Calculations with SevenNet-0 in SevenNet 0.13.0 are run on 13 crystals of space group P-3m1 that contain oxygen, one after the other, until one has a shear modulus of 31.3 GPa within 3.0 GPa.

Earlier calculations provide the formation energy for all candidates. They are listed here.

| candidate | formation energy (eV/atom) |
|---|---|
| ScAlAg2O4 | -2.0979 |
| Ba2ReGeO6 | -2.0934 |
| Ba2CaHf3O9 | -3.3730 |
| Ba2SrTi3O9 | -3.1412 |
| LaLuAl2O6 | -3.2138 |
| K2Si2Sn2O7 | -2.2515 |
| Ba3Sc2HfO9 | -3.0265 |
| Ce2GdO3 | -2.9078 |
| LaLuSc2O6 | -3.5483 |
| Sc2GaInO6 | -2.5107 |
| Mg4ZnCdO6 | -2.1947 |
| LuYO3 | -3.5731 |
| BaSr2Ti3O9 | -3.1602 |

The choice is guided by earlier results for crystals of space group P-3m1 that contain oxygen. In these, the shear modulus is mostly lower where the formation energy is higher. The first candidate is BaSr2Ti3O9. Its shear modulus comes out at 98.2 GPa. The value is above the target, so we pick a higher formation energy. Ba2ReGeO6 has -2.0934 eV/atom and gives 14.1 GPa. The linear estimate for the formation energy is about -2.3116 eV/atom. K2Si2Sn2O7 comes closest among the remaining candidates, at -2.2515 eV/atom. Result: 24.6 GPa. The result falls short of the target. We move to Sc2GaInO6, with a lower formation energy of -2.5107 eV/atom, and get 40.9 GPa. The search ends without a match. Based on the results so far and the search rule, the wanted crystal should have a formation energy between -2.5107 eV/atom and -2.2515 eV/atom. No untried candidate falls in that range. The closest result was for K2Si2Sn2O7, at 24.6 GPa.